The aim here is to find the biaxial strain in the (110) plane at which the mean nearest-neighbour distance of Sr3HfTiO7 (I4mm) reaches 2.154 Å, within 0.001 Å. Calculations with SevenNet-0 in SevenNet provide the answer. Runs are available at 0, +0.75, +1.5 and +2.25 % and at no other settings.

The first run, at 0 %, gives 2.146 Å. So far the result is too low. Physics offers a guide here: stretching a crystal usually moves its atoms apart. Following that hint, the next run uses +0.75 % and yields 2.154 Å. This result is close enough to the target of 2.154 Å, and the search stops.